## A target elastic constant C13 among crystals of space group P4/mmm that contain zinc

Calculations with SevenNet-0 in SevenNet 0.13.0 are made, candidate by candidate, to find which of 13 crystals of space group P4/mmm that contain zinc reaches an elastic constant C13 of 97 GPa within 3 GPa. Listed below is the volume per atom of every candidate, as known from earlier calculations.

<table>
<tr><th>candidate</th><th>volume per atom (Å³)</th></tr>
<tr><td>Zn2TeSe</td><td>21.699</td></tr>
<tr><td>Mg6ZnSn</td><td>21.623</td></tr>
<tr><td>NbVZn6</td><td>14.865</td></tr>
<tr><td>Ba2Ca2Zn3HgO8</td><td>15.654</td></tr>
<tr><td>ScZn2Ge</td><td>16.929</td></tr>
<tr><td>Ca2ZnCdO4</td><td>13.065</td></tr>
<tr><td>MgZnS2</td><td>17.308</td></tr>
<tr><td>La6ZnInC2</td><td>28.378</td></tr>
<tr><td>ZnAlFe2Co4</td><td>11.738</td></tr>
<tr><td>MgZnTe2</td><td>25.494</td></tr>
<tr><td>ZnCdSn2O4</td><td>14.337</td></tr>
<tr><td>MgZnSe2</td><td>20.308</td></tr>
<tr><td>Mn2ZnAu</td><td>15.794</td></tr>
</table>

Earlier results for crystals of space group P4/mmm that contain zinc show that those with a larger volume per atom mostly have a lower elastic constant C13. For crystals of space group P4/mmm that contain zinc, this is used to guide the choice.

For La6ZnInC2, the first candidate, an elastic constant C13 of 31 GPa is obtained. A smaller volume per atom is sought because the last value is too low. The candidate MgZnSe2 (20.308 Å³) is taken and gives 50 GPa. As the last value lies below the target, ZnCdSn2O4, with a smaller volume per atom of 14.337 Å³, follows. It yields 96 GPa. This is the crystal that was looked for. The search is concluded after three runs.